**Locating the pressure at which CoSi (P2_13) reaches a target elastic constant C11**

The question is which pressure brings the elastic constant C11 of CoSi (P2_13) to 404 GPa, within 2 GPa. Calculations with PET-OMAD-S in UPET 0.3.1 answer it. Runs are available only at 0, 1.5, 3 and 4.5 GPa.

First run, at 1.5 GPa: 392 GPa. Below target, direction not yet known. A second run at 3 GPa yields 403 GPa. The target was 404 GPa. This result is within tolerance, and the search stops here.